The aim is to find the biaxial strain in the (001) plane that brings the mean nearest-neighbour distance of SrGa2As2 (P2_1/c) to 2.600 Å within 0.001 Å. We calculate this with PBEsol in VASP. We compute this quantity only at -3, -2, -1 and 0 %.

At 0 %, the calculation yields 2.614 Å. So far the value is too high. The known trend that stretching a crystal usually moves its atoms apart points toward -1 %, and the run there produces 2.609 Å. A linear estimate from the last two runs puts the target near -2.8 %, so we run at -3 %, the closest available setting, and obtain 2.600 Å. The result meets the tolerance, and no further runs are needed.